The strain along [001] under uniaxial stress at which the minimum direct gap of Ba2ZrTiO6 (P4/mmm) reaches 2.828 eV, within 0.005 eV, is determined from r2SCAN calculations performed with GPAW 26.7.0. Only the settings -2, -1, 0, +1 and +2 % were accessible to the calculations.

A value of 2.788 eV results from the initial calculation at 0 %.

Being too low, this value is followed by a second run at -2 %, which is needed to determine the direction of change and gives 2.842 eV.

The target is bracketed by the runs at -2 % and 0 %. An intermediate setting, -1 %, gives 2.829 eV.

The search is concluded at -1 %, where 2.829 eV meets the target. Three runs were performed in total.

Interpolation between the runs places a value of exactly 2.828 eV at about -0.98 %.

All runs described above are listed in the table below in the order in which they were performed.

| strain (%) | minimum direct gap (eV) |
|---|---|
| 0 | 2.788 |
| -2 | 2.842 |
| -1 | 2.829 |